## Which of the crystals that contain arsenic has the wanted estimated Vickers hardness

The aim is to find, among 11 crystals that contain arsenic, one with an estimated Vickers hardness of 3.15 GPa (tolerance 0.09 GPa). Each candidate is calculated in turn with PET-OMAD-S in UPET.

The bulk modulus of each candidate is known from earlier calculations:

| candidate | bulk modulus (GPa) |
|---|---|
| Al2GaAs3 (I-4m2) | 66 |
| In5As3N2 (R3m) | 70 |
| Al2GaIn2SbAs4 (Cm) | 57 |
| Al2In2Sb3As (R3m) | 48 |
| AlIn5As6 (Cm) | 55 |
| In6Sb3AsP2 (P31m) | 49 |
| AlIn2AsN2 (I-4m2) | 111 |
| Ga6Sb2AsP3 (C2) | 64 |
| GaIn2AsN2 (Imm2) | 101 |
| Al2In2SbAsP2 (Pm) | 61 |
| GaIn3As2P2 (R3m) | 61 |

Among crystals that contain arsenic, a higher bulk modulus has mostly gone with a higher estimated Vickers hardness in earlier results, so the search uses that.

Starting with Al2In2SbAsP2, the estimated Vickers hardness comes out as 4.34 GPa.

Too high. Moving to a lower bulk modulus, I ran In6Sb3AsP2 (bulk modulus 49 GPa) and got 3.21 GPa.

This crystal meets the target within the tolerance. Total: two runs.